Here is how I searched 12 crystals of four elements for a band gap of 0.740 eV, to within 0.100 eV. Each candidate was calculated separately with GAM in VASP. Before these calculations I had relaxed the crystal structures with PBEsol.

Here are the candidates with their mean atomic mass, which I had beforehand:

| candidate | mean atomic mass (u) |
|---|---|
| CaCu2GeTe4 (I-42m) | 94 |
| MgZn3Ge2O8 (R-3m) | 35 |
| Ca2Ti2S3O3 (Fmm2) | 32 |
| Al2InFe3Co6 (Immm) | 57 |
| CaCu2GeTe4 (Aem2) | 94 |
| Ca2Zr2S3O3 (Fmm2) | 41 |
| Ca2Hf2S3O3 (Fmm2) | 58 |
| Sr2ZnAsP (Cmc2_1) | 69 |
| MgZnGeO4 (Imma) | 32 |
| CaCu2GeTe4 (Ama2) | 94 |
| InAu3BiSb (P2_1/m) | 173 |
| Mg3ZnGe2O8 (R-3m) | 29 |

From what we already know about crystals of four elements, a smaller band gap usually comes with a higher mean atomic mass. That guided the next pick.

I began with CaCu2GeTe4 (Ama2) and found a band gap of 0.000 eV. Too low. Next I took Sr2ZnAsP, whose mean atomic mass is lower (69 u), and got 0.713 eV. So this is the crystal I was looking for, and I stopped after two runs.